Finding the biaxial strain in the (001) plane at which HfVN2 (Pmmm) reaches a given maximum atomic spin moment

Search for the biaxial strain in the (001) plane that brings the maximum atomic spin moment of HfVN2 (Pmmm) to 1.749 μB, within 0.007 μB, using PBE calculations in VASP. The available settings are -2.25, -1.5, -0.75 and 0 %. No runs are possible between or beyond them.

Starting at 0 % gives 1.782 μB. An end setting was used first and its value is too high. Only one side is left to search, and -0.75 % comes next, with 1.747 μB. Result at -0.75 % is 1.747 μB, which is within tolerance. Stopping here, two runs in all.